## Target effective electron mass: candidates among crystals of space group P1

Using the unnamed code with r2SCAN, we calculate the effective electron mass of 13 crystals of space group P1 one by one until one comes to 0.382 mₑ, within 0.020 mₑ.

For each candidate, the band gap is known from earlier calculations and is shown below.

| candidate | band gap (eV) |
|---|---|
| GeSn3Se2S6 | 2.212 |
| Cs4GeSnI7Cl5 | 0.847 |
| Ga2CuAgTe2SeS | 0.678 |
| Al4Ga4Si3GeO20 | 4.466 |
| Zn2HgS3 | 1.168 |
| Si3SnO8 | 4.380 |
| Zn2HgTe3 | 0.501 |
| Zn2HgSe3 | 0.653 |
| GaAg2BTeSe3 | 1.250 |
| Mg2Cd2HgTe2Se3 | 1.376 |
| Ge3Se4O2 | 1.663 |
| Zn4Cd8Te4Se3S5 | 1.156 |
| Zn4Cd8Te4Se5S3 | 1.153 |

Candidates are chosen using a trend seen in earlier results for crystals of space group P1. Those with a larger band gap mostly show a larger effective electron mass.

First, Mg2Cd2HgTe2Se3: the result is 0.139 mₑ. Too low. The next choice is Ge3Se4O2, whose band gap of 1.663 eV is larger, and its result is 0.393 mₑ. With this, the crystal that was looked for is found.